**Among crystals that contain rhenium: which crystal has the net spin moment per atom we need**

We have 13 crystals that contain rhenium to choose from. We want one with a net spin moment per atom of 0.64 μB, give or take 0.03 μB. Each candidate is calculated in turn with PBEsol in Quantum ESPRESSO. Here is the density of states near the Fermi level of each candidate, as found in earlier calculations.

| candidate | DOS within 0.2 eV of the Fermi level (states/eV per atom) |
|---|---|
| Ba2TiReO6 (Fm-3m) | 0.44 |
| MnAl2ReSn2 (P-4m2) | 0.35 |
| Mn3In2Re3C2 (P4mm) | 0.94 |
| RuRe (CsCl type) | 1.75 |
| Mn3In2Re3C2 (P-4m2) | 0.77 |
| Sr2MgReO6 (I4/m) | 0.41 |
| Co5Re3 (Pmm2) | 0.95 |
| InRePb2O6 (Fm-3m) | 0.34 |
| Mn3In2Re3C2 (Pmmm) | 0.79 |
| Fe3Pd2Re3 (Amm2) | 0.87 |
| Sr2NiReO6 (I4/m) | 0.47 |
| ZnRePb2O6 (Fm-3m) | 0.39 |
| NiReBi (half-Heusler) | 1.25 |

To choose, we use what earlier results show for crystals that contain rhenium. Those with a higher density of states near the Fermi level mostly have a larger net spin moment per atom as well. We begin with Ba2TiReO6 and get 0.04 μB. Too low. The next candidate should have a higher density of states near the Fermi level. We choose NiReBi, whose density of states near the Fermi level is 1.25 states/eV per atom, and get 0.93 μB. A straight line through the last two results puts the target at a density of states near the Fermi level of about 0.99 states/eV per atom. Of the crystals left, Co5Re3 comes nearest, at 0.95 states/eV per atom. It gives 0.64 μB. This is the crystal we were looking for.